### Finding the biaxial strain in the (0001) plane that gives ZnBeTeSe (P3m1) a wanted mean nearest-neighbour distance

Calculations with PBE in Quantum ESPRESSO are used to determine the biaxial strain in the (0001) plane at which the mean nearest-neighbour distance of ZnBeTeSe (P3m1) comes to 2.3649 Å, within a tolerance of 0.0010 Å. In answering it, we can draw only on calculations at -1.5, -0.75, 0, +0.75 and +1.5 %, the settings at which runs are possible.

At 0 %, the initial run gives a value of 2.3579 Å. The result up to this point is too low. It is known that stretching a crystal usually moves its atoms apart, so the setting has to be shifted accordingly, and with +1.5 % the calculation gives 2.3706 Å. From the last two points, a straight line hits the target at about +0.83 %. Running at +0.75 %, as close as the settings allow, yields 2.3647 Å. This meets the target of 2.3649 Å within the tolerance, and so the search is finished.